The density of Mg (hcp) should come to 1.818 g/cm³, within 0.020 g/cm³. I search over the pressure, with RPBE+D3 in GPAW. The available settings are 0, 2, 4 and 8 GPa, and nothing in between.

Starting point 0 GPa. Result: 1.724 g/cm³. I need to correct a value that is too low. Given that pressure raises the density, the setting to try is 2 GPa. It yields 1.824 g/cm³. That meets the target of 1.818 g/cm³, and I end the search. Between the runs, the exact target of 1.818 g/cm³ would lie at about 1.88 GPa.